Among 14 crystals of space group I-4m2, one with a bulk modulus of 112.23 GPa within 7.00 GPa is the goal. We compute the bulk modulus candidate by candidate with SevenNet-l3i5 in SevenNet.

Earlier calculations give the formation energy of each candidate, as the table below lists.

```
candidate	formation energy (eV/atom)
Si9Sn	0.071
Zn3Te2S	-0.549
LaTaSi2O8	-2.839
ZrHf2TaN4	-1.567
LuTaSi2O8	-2.986
SrCoNiAs2	-0.641
Hf2SiSnO8	-2.746
HfSi2SnO8	-2.622
YTaSi2O8	-2.939
ScTaSi2O8	-2.935
Ti4PC	-0.613
Si2Ge3Pb	0.123
Al2GaSbAs2	-0.319
CoNiPt2	-0.104
```

For crystals of space group I-4m2, earlier results link a higher formation energy to a lower bulk modulus in most cases, and the search relies on this link.

1. The search starts with CoNiPt2, whose bulk modulus comes out at 236.43 GPa.
2. To bring the result down, the next candidate is Si2Ge3Pb, whose formation energy of 0.123 eV/atom is higher. It gives 67.22 GPa.
3. The last two results, joined by a straight line, reach the target at a formation energy of about 0.063 eV/atom. Next comes Si9Sn, the closest left at 0.071 eV/atom, which gives 78.51 GPa.

The search finds no crystal that meets the target. Its rule and the data collected so far limit the formation energy of the wanted crystal to the range from -0.104 eV/atom to 0.071 eV/atom, but the list of untried candidates contains none in that range. Si9Sn gives the nearest value, 78.51 GPa.